At which thickness of a film with (0001) faces does the minimum direct gap of Sr3GaN3 (P6_3/m) come to 0.774 eV, within 0.006 eV? Calculations with PBEsol, performed in VASP 6.6.1, are used to answer this. Calculations are available only at the following settings: 5.4, 8.1, 10.7 and 13.4 Å.

The search begins at 8.1 Å, which gives 0.798 eV. This is above the target. As a single run does not show in which direction to move, a second run is made at 13.4 Å. It gives 0.752 eV. As the runs at 8.1 Å and 13.4 Å bracket the target, 10.7 Å is tried next. It gives 0.772 eV. This satisfies the tolerance, and the search is concluded.